# Selection of crystals of four elements by minimum direct gap

Which of 11 crystals of four elements has a minimum direct gap of 1.973 eV, within 0.080 eV? The minimum direct gap is calculated for one candidate at a time with PBE in FLEUR MaX-R8.1. The calculations use structures relaxed earlier with PBEsol. The mean atomic mass of each candidate is already known:

\begin{tabular}{lrr}
\hline
candidate & structure & mean atomic mass (u) \\
\hline
Ti2SnPb3O9 & Cmmm & 65 \\
ScGaB2N4 & Amm2 & 24 \\
HfFe2MoSb2 & R3m & 105 \\
Ba3Ti2SnO9 & P4/mmm & 51 \\
Hg2PbSeS2 & I-4m2 & 125 \\
K2CuSbCl6 & Fm-3m & 48 \\
Si2SnPbO8 & Pmmm & 43 \\
KLiTa2O6 & R32 & 50 \\
NaLaPb2O6 & I-42m & 67 \\
TaCu3As2I2 & Cmm2 & 97 \\
Al2GaAsP2 & P3m1 & 43 \\
\hline
\end{tabular}

Candidates are selected according to a trend among crystals of four elements: earlier results show that a higher mean atomic mass mostly goes with a smaller minimum direct gap. Calculation begins with Al2GaAsP2, whose minimum direct gap is 1.706 eV. Too low, so the search turns to a lower mean atomic mass, choosing ScGaB2N4 (24 u), which gives 2.050 eV. The search ends here, as this crystal fulfils the requirement.